### Screening films that contain lead for a specified electron affinity

Which of 11 films that contain lead has an electron affinity of 3.88 eV, to within 0.07 eV? To answer this, the electron affinity is calculated with LDA in CP2K for one candidate at a time. The crystal structures had been relaxed beforehand with PBEsol. For each candidate, the band gap has been determined in earlier calculations. These values are collected below.

```
candidate	crystal structure	film	band gap (eV)
PbSO3(001)	Pnma	10.2 Å	3.2
SiPbC2(11-20)	P3m1	6.8 Å	0.2
ZrTiPb2O6(010)	Amm2	8.0 Å	2.6
SnPb2Se3(11-20)	P-3m1	4.3 Å	1.1
Pb5TeSeS3(11-20)	R3m	4.3 Å	1.5
CdPbTe2(11-20)	R-3m	4.4 Å	0.9
Pb5Te2Se3(100)	C2/m	6.4 Å	0.8
Pb5TeSe4(11-20)	R-3m	4.4 Å	1.3
MgPbO3(11-20)	R3c	10.8 Å	0.7
Pb5Te2Se2S(010)	R3m	6.6 Å	0.5
PbGeO3(001)	C2/m	6.7 Å	1.8
```

Previous results for films that contain lead indicate that the electron affinity is mostly smaller where the band gap is larger. This relation informs the selection.

SiPbC2(11-20) is calculated first and gives 4.87 eV.

Since the value exceeds the target, the next candidate should have a larger band gap. The choice falls on SnPb2Se3(11-20) (1.1 eV), which gives 3.71 eV.

A linear estimate from the last two results suggests a band gap of roughly 1.0 eV. Among the candidates left, CdPbTe2(11-20) (0.9 eV) is nearest, and its calculation yields 4.17 eV.

On the basis of the results obtained so far and the criterion that guided the search, the desired crystal would be expected to have a band gap between 0.9 eV and 1.1 eV. None of the remaining candidates falls within this interval, and the search therefore ends without a match. The closest result was that of SnPb2Se3(11-20), at 3.71 eV.